## Selecting from crystals of space group R3m by volume per atom

This example searches 11 crystals of space group R3m for a volume per atom of 28.04 Å³, within 0.70 Å³. Using VASP with PBE, we calculate the candidates one by one. The following table lists the candidates together with their mean atomic mass, which is already known.

\begin{tabular}{lr}
\hline
candidate & mean atomic mass (u) \\
\hline
ZnAlTlO4 & 52 \\
MgCdSe2 & 74 \\
MgSnTeC & 71 \\
Ga3B2SbAs4 & 65 \\
Ta2Si3C5 & 51 \\
Zn2Pb3SeS4 & 96 \\
LaFeS3 & 58 \\
NbSi7C8 & 24 \\
Co2PtRuSi8 & 53 \\
Ge2SnPb2 & 136 \\
CrCuAsCl & 56 \\
\hline
\end{tabular}

In earlier results for crystals of space group R3m, the mean atomic mass and the volume per atom have mostly risen together, so that a higher mean atomic mass usually means a larger volume per atom. We follow this pattern when choosing the next candidate.

Our first choice is LaFeS3, and its volume per atom turns out to be 20.19 Å³.

As the value falls short of the target, a crystal with a higher mean atomic mass is chosen next. This is MgCdSe2, at 74 u, and the result is 28.35 Å³.

This crystal therefore meets the target, and the search stops after two runs.